This entry searches 9 crystals that contain iodine for an elastic constant C12 of 21 GPa, within 1 GPa. Each candidate is calculated in turn with SevenNet-0 in SevenNet 0.13.0.

For each candidate, the formation energy is known from earlier calculations. The values follow.

```
candidate         structure  formation energy (eV/atom)
CoPtAsI                P3m1                       -0.03
Na2Li2I2O            I4/mmm                       -1.41
RbNa2BiI6             Fm-3m                       -0.89
Rb2IBr               P4/mmm                       -1.70
MnHI               P6_3/mmc                       -0.09
CsCdI3     cubic perovskite                       -1.09
K2IBr                P4/mmm                       -1.68
Na6IBrO2             P4/mmm                       -1.38
Cs6IBrO2             P4/mmm                       -1.30
```

Within crystals that contain iodine, the elastic constant C12 is mostly higher where the formation energy is higher. Earlier results show this trend. It guides which candidate comes next.

Starting with Cs6IBrO2 gives 10 GPa.

Below the target. The search turns to CsCdI3, whose formation energy is -1.09 eV/atom, a higher value. Its result is 13 GPa.

This is too low. A crystal with a higher formation energy is next: RbNa2BiI6, with -0.89 eV/atom. It gives 11 GPa.

RbNa2BiI6 did not behave as the rule of thumb expects. Its result went further from the target. So the formation energy alone does not decide. We are below the target, so I chose MnHI, which has a higher formation energy (-0.09 eV/atom). The calculation gives 21 GPa.

This crystal is the match. The search took four runs.